We want the pressure at which the density of Ga2SbAs (R3m) reaches 5.702 g/cm³, within 0.020 g/cm³. PBEsol calculations in VASP answer this. The runs exist for 0, 1.5, 3, 4.5 and 6 GPa, and for no other settings.

Run one uses 0 GPa and yields 5.447 g/cm³. Our current result is too low. Because pressure raises the density, we choose 1.5 GPa next. That run gives 5.581 g/cm³. The last two runs give a linear estimate of about 2.9 GPa. We choose 3 GPa, the closest setting, and find 5.704 g/cm³. This meets the target of 5.702 g/cm³. The search ends.